Biaxial strain in the (0001) plane and the minimum direct gap of WS2 (P6_3/mmc)

Target: a minimum direct gap of 2.17 eV ± 0.03 eV for WS2 (P6_3/mmc), by adjusting the biaxial strain in the (0001) plane. Calculations: LDA, SIESTA 5.4.2. Runs are restricted to -2, -1, 0, +1 and +2 %, and no other settings can be requested.

The first run, at 0 %, gives 1.92 eV.

The value is too low. With a single point the direction is unclear, so we try −2 %, which gives 2.16 eV.

This matches the target of 2.17 eV within tolerance. The search stops after two runs.